For GeO2 (rutile), we search for the biaxial strain in the (001) plane at which the band gap equals 2.884 eV within 0.005 eV. All runs use HSE06@PBE in GPAW. Before these calculations, PBE relaxes the crystal structures. Runs are possible at 0, +0.5, +1 and +1.5 %, and at no other setting.

We begin with 0 %. The result is 2.962 eV. We start at the end of the available settings, and the value comes out too high. The remaining settings all lie on one side, so we take +0.5 % next and find 2.919 eV. A linear estimate puts the target at about +0.91 %. The closest available setting is +1 %, which yields 2.881 eV. We accept this result, since it falls within the tolerance around the target 2.884 eV. The search ends after three runs.

All runs from the steps above appear below, in the order of calculation.

```
strain (%)	band gap (eV)
0	2.962
0.5	2.919
1	2.881
```